**Uniaxial stress of BaSn2PbO6 (P4/mmm) as a function of strain along [110] under uniaxial stress**

This section describes a search for the strain along [110] under uniaxial stress that brings the uniaxial stress of BaSn2PbO6 (P4/mmm) to 3.84 GPa, within a tolerance of 0.40 GPa. All runs used r2SCAN+rVV10 in VASP. The setting can take only the values -1.6, -0.8, +0.8 and +1.6 %, and no other values were available for the calculations.

Starting at -0.8 %, we obtain -2.05 GPa. At this point the value is too low. It is known that more stretching needs more tensile stress. Following this, we chose +1.6 %, which gives 3.95 GPa.

That result lies within the tolerance, so the search stops after two runs. By interpolation between the runs, the exact value of 3.84 GPa corresponds to about +1.556 %.